Among 10 films with (110) faces that contain cadmium, the one with a work function of 3.98 eV, within 0.06 eV, was sought. The work function was calculated for one candidate at a time at the PBEsol level with VASP 6.6.1.

The mean nearest-neighbour distance of each candidate, as known from earlier calculations, is listed in the following table.

| candidate | crystal structure | film | mean nearest-neighbour distance (Å) |
|---|---|---|---|
| Li3Cd(110) | Fm-3m | 4.7 Å | 2.8509 |
| CdO(110) | rock salt | 11.7 Å | 2.3000 |
| Y3Zn2CdPt3(110) | – | 8 Å, Zn at the surface | 2.8140 |
| CdHgPt2Pb2(110) | – | 9 Å, Hg at the surface | 2.7678 |
| CsCd2(110) | – | 8 Å, Cd at the surface | 3.6169 |
| MgCdAg2(110) | Heusler | 4.7 Å | 2.8216 |
| Na2CdBi3(110) | – | 14 Å, Cd at the surface | 3.3260 |
| Mg2InCd(110) | – | 9 Å, Cd at the surface | 3.1284 |
| ZnCdPt2(110) | P4/mmm | 8.2 Å | 2.6442 |
| MnAlCdCu(110) | P4mm | 6.0 Å | 2.5644 |

For films with (110) faces that contain cadmium, earlier results indicate that the work function is mostly smaller when the mean nearest-neighbour distance is larger. This relation was applied in selecting the candidates.

The calculation for CdO(110), chosen as the first candidate, yielded 4.91 eV. The value being above the target, the next candidate was Li3Cd(110), which has a larger mean nearest-neighbour distance (2.8509 Å). It gave 3.08 eV. According to a linear estimate, the target corresponded to a mean nearest-neighbour distance of about 2.5800 Å. The next candidate was MnAlCdCu(110) (2.5644 Å), which gave 4.43 eV. Fitting a straight line to the last two results pointed to a mean nearest-neighbour distance of about 2.6599 Å. Next was ZnCdPt2(110), with 2.6442 Å, the nearest available. Result: 4.65 eV. The result for ZnCdPt2(110) moved away from the target, contrary to the rule of thumb, which indicates that the mean nearest-neighbour distance is not the only factor. The search was nevertheless continued. Since the value exceeded the target, MgCdAg2(110), with a larger mean nearest-neighbour distance of 2.8216 Å, was calculated next, yielding 4.04 eV. This crystal matches the target of 3.98 eV within the tolerance and was accordingly taken as the result of the search.